Our task is to find, among 10 sheets that contain selenium, a crystal whose interlayer binding energy is 0.296 J/m², within 0.008 J/m². We use PBE+D3(BJ) in GPAW 26.7.0 and calculate one candidate after another. Here is the layer spacing for each candidate, as found in earlier calculations:

```
candidate                           form  layer spacing (Å)
GaSbSe2S         turned 180°, Se over Sb              9.200
MoTeSe              parallel, Se over Te              7.286
Bi2Se3              parallel, Se over Bi              9.848
TiTeSe              parallel, Se over Ti              6.495
ScSbTeSe2        turned 180°, Te over Se             10.388
Ga2TeSe    turned 180°, Te over a hollow              8.044
GaInSeS       parallel, Se over a hollow              8.028
Bi2Se2S             parallel, Se over Bi              9.694
Al2TeSe          turned 180°, Se over Te              8.994
MoSe2            turned 180°, Se over Mo              6.379
```

Earlier results for sheets that contain selenium show that those with a larger layer spacing mostly have a lower interlayer binding energy. We use this to guide our choice.

We begin with MoTeSe, and the result is 0.365 J/m².

To bring the value down, we go to a crystal with a larger layer spacing: GaInSeS, at 8.028 Å. This gives 0.294 J/m².

With 0.294 J/m² for GaInSeS, we have reached the target of 0.296 J/m², after two runs.